# Screening crystals of two elements by Fermi velocity

A Fermi velocity of 5.16 ×10⁵ m/s, within 0.40 ×10⁵ m/s, is sought among 9 crystals of two elements. The Fermi velocity of each candidate is obtained separately from a PBE calculation in Quantum ESPRESSO.

The following table gives, for each candidate, the mean nearest-neighbour distance obtained in earlier calculations.

| candidate | structure | mean nearest-neighbour distance (Å) |
|---|---|---|
| CuAu3 | Cu3Au type | 2.86 |
| InGe | CsCl type | 3.11 |
| Hf2Pd | I4/mmm | 2.89 |
| CrN | WC type | 2.02 |
| PtGe | zinc blende | 2.43 |
| Ni3Au | Cu3Au type | 2.62 |
| PdIr2 | I4/mmm | 2.69 |
| SiPb | I-4m2 | 2.91 |
| CuPt3 | Pmmm | 2.71 |

Within crystals of two elements, previous results suggest that a larger mean nearest-neighbour distance usually comes with a higher Fermi velocity, so the mean nearest-neighbour distance serves as a guide.

First to be calculated is Ni3Au, which comes out at 2.17 ×10⁵ m/s. To bring the result up, a crystal with a larger mean nearest-neighbour distance is needed, and CuAu3, with a mean nearest-neighbour distance of 2.86 Å, gives 9.01 ×10⁵ m/s. The last two results, taken on a straight line, point to a mean nearest-neighbour distance of about 2.72 Å, so CuPt3 is chosen, whose mean nearest-neighbour distance of 2.71 Å is closest among those left. It gives 2.65 ×10⁵ m/s. After three runs, the closest result remains that of CuPt3, at 2.65 ×10⁵ m/s. The search rule and the values obtained so far indicate that the wanted crystal has a mean nearest-neighbour distance between 2.71 Å and 2.86 Å, and as no untried candidate lies in that range, the search ends without a match.